This example searches among 12 crystals that contain barium. The goal is a volume per atom of 14.9 Å³, within 0.9 Å³. Each run calculates one candidate with rSCAN in VASP.

The table lists the known mean atomic mass of each candidate.

| candidate | structure | mean atomic mass (u) |
|---|---|---|
| BaSnCO | P3m1 | 71.01 |
| BaCa2PbBiSbS | I4mm | 112.50 |
| Ba2AsCl | R-3m | 96.26 |
| Ba3Zr2SnO9 | P-3m1 | 57.14 |
| Ba3Zr2HfO9 | P-3m1 | 61.13 |
| Ba4CaO5 | I4/m | 66.94 |
| Ba4CdO5 | I4/m | 74.17 |
| Ba2ScCu3O7 | Pmmm | 47.87 |
| BaSr2CaSb2O | I4mm | 87.45 |
| BaTiO3 | Amm2 | 46.64 |
| BaSrPt10 | P6/mmm | 181.31 |
| Ba4PbO5 | I4/m | 83.65 |

For crystals that contain barium, earlier results link the two properties: a higher mean atomic mass mostly comes with a larger volume per atom. This tells us which candidate to try.

First we calculate Ba4CaO5. This gives 19.7 Å³. We are too high. A crystal with a lower mean atomic mass should help. BaTiO3 has 46.64 u and gives 13.1 Å³. By a linear estimate, the target needs a mean atomic mass of about 52.18 u. The nearest crystal left is Ba2ScCu3O7, with 47.87 u. Its value is 12.7 Å³. For Ba2ScCu3O7 the value moved the wrong way. The rule of thumb fails here. The mean atomic mass alone does not decide the result. We continue. We are too low. A crystal with a higher mean atomic mass should help. Ba3Zr2SnO9 has 57.14 u and gives 14.5 Å³. Done. Ba3Zr2SnO9 gives 14.5 Å³, which meets the target of 14.9 Å³.